For Pt2Si (I4/mmm), we look for the pressure at which the c-axis product of resistivity and mean free path comes to 6.28 ×10⁻¹⁶ Ω m², allowing a deviation of 0.02 ×10⁻¹⁶ Ω m². Each run uses PBE in Quantum ESPRESSO. Calculations are available only at the following settings: 0, 2.5, 5 and 10 GPa.

The first run, at 0 GPa, gives 6.52 ×10⁻¹⁶ Ω m². Here the first result is too high, and it came from an extreme setting. That leaves settings on one side only. Taking 2.5 GPa next, we obtain 6.34 ×10⁻¹⁶ Ω m². That step went the right way but not far enough, so the next run is at 10 GPa, further on. It gives 6.16 ×10⁻¹⁶ Ω m². From a linear estimate based on the last two results, the target lies near 5.0 GPa. At 5 GPa, the closest setting, the result is 6.29 ×10⁻¹⁶ Ω m². With this result inside the tolerance, the search ends after four runs.